The runs below search 9 crystals of space group I4/mmm for one with a volume per atom of 14.83 Å³, within 0.30 Å³. Candidates are taken in turn, and each is calculated with BLYP in VASP. The table below gives the mean atomic mass of each candidate, which was already known before the search began.

| candidate | mean atomic mass (u) |
|---|---|
| TaAl3 | 65.47 |
| Sr2Ti2P2OF2 | 42.99 |
| Sr2Ti2Sb2OF2 | 63.17 |
| Al3Cu | 36.12 |
| Al3Ni | 34.91 |
| YSc4N5 | 33.88 |
| Sr2Ti2As2OF2 | 52.76 |
| Nb2Ru | 95.63 |
| Zr2HfO6 | 50.77 |

Among crystals of space group I4/mmm, earlier results indicate that a higher mean atomic mass mostly goes with a larger volume per atom, so the search was steered by the mean atomic mass of each candidate. The search begins with TaAl3, and the calculation gives 16.46 Å³. That result is too high, so the next candidate is a crystal with a lower mean atomic mass: Sr2Ti2As2OF2, whose mean atomic mass is 52.76 u. It gives 18.86 Å³. Contrary to the rule of thumb, Sr2Ti2As2OF2 took the value further from the target. The mean atomic mass evidently does not decide the outcome by itself, and the search goes on. Being above the target, this calls for a lower mean atomic mass. The next candidate is therefore Al3Ni, whose mean atomic mass of 34.91 u leads to 14.80 Å³. This crystal is therefore the one the search was looking for, found after three runs.